## Finding the share of As replaced by P at which TaAs2 (C2/m) reaches a target lattice parameter c

We seek the share of As replaced by P at which the lattice parameter c of TaAs2 (C2/m) reaches 7.780 Å within 0.001 Å, using calculations with PET-MAD-S 1.6 in UPET. Runs exist for 0, 4.17, 8.33 and 12.5 % and for no other setting.

Starting at 12.5 %, the result is 7.753 Å. The value from the first run, made at an extreme setting, is below the target. The search therefore moves to the settings on one side, starting with 8.33 %, which gives 7.762 Å. The result moved toward the target without reaching it, so we continue to 4.17 %, which gives 7.772 Å. From a straight line through the last two results, the target lies at about 0.8 %. We run at 0 %, the nearest setting available, and obtain 7.780 Å. The target of 7.780 Å is thus met within tolerance, after four runs.